## Search among crystals that contain europium for a target maximum atomic spin moment

Among 8 crystals that contain europium, which one has a maximum atomic spin moment of 6.79 μB, within 0.01 μB? PBE+U calculations in VASP are run for one candidate at a time.

From earlier calculations, the candidates have the following values of volume per atom.

```
candidate,structure,volume per atom (Å³)
Ba3Eu2Hg5Sn,P-6m2,34.7
Eu5Si2Sb2,Cmce,32.4
Eu2Ni12SiP6,P-6,12.8
Li2Eu2Fe15,R-3m,13.9
EuAl8Cu4,I4/mmm,15.8
EuV6Sn6,P6/mmm,19.1
Na2EuIn4,Cmcm,30.0
EuAl8Fe4,I4/mmm,15.0
```

In earlier data on crystals that contain europium, candidates whose volume per atom is larger mostly also have a maximum atomic spin moment that is larger. The next pick relies on this.

1. Run 1 is EuV6Sn6. Its maximum atomic spin moment comes out as 6.67 μB.
2. That is too low. So the next candidate has a larger volume per atom: Eu5Si2Sb2, with 32.4 Å³. It gives 6.79 μB.

That matches 6.79 μB. Search done after two runs.